The formation energy of crystals of space group I4mm: a search for a target value

Among 14 crystals of space group I4mm, we look for a formation energy of -0.49 eV/atom. Anything within 0.08 eV/atom will do. The formation energy comes from PBE calculations in VASP 6.6.1, done for one candidate after another.

We already know the mean nearest-neighbour distance of every candidate from earlier calculations. Here they are.

```
candidate,mean nearest-neighbour distance (Å)
ScBiSO2,2.353
FeCoPd,2.488
HfWSe5,2.420
CeCu2SiGe,2.552
ScBiTeO2,2.426
SrSn2PbO6,2.179
ScBiSeO2,2.380
ZrNbCrN3,2.090
Mn4FeCo4Ni4Cu3,2.446
LaLuMgO4,2.065
Ga4Bi3Sb,2.909
HfFe2SnSb,2.688
KNi2PBr,2.550
LaScAlN3,2.034
```

In earlier results for crystals of space group I4mm, mean nearest-neighbour distance and formation energy mostly rise together. So we pick candidates by their mean nearest-neighbour distance.

Our first calculation is for ScBiSO2. It gives -1.88 eV/atom. To bring the value up, the next candidate has a larger mean nearest-neighbour distance: HfFe2SnSb (2.688 Å). The result is 0.14 eV/atom. Draw a straight line through the last two results. It puts the target at a mean nearest-neighbour distance of about 2.584 Å. Of the candidates left, CeCu2SiGe comes nearest, at 2.552 Å. It gives -0.53 eV/atom. We have found the crystal we were looking for. The search is over.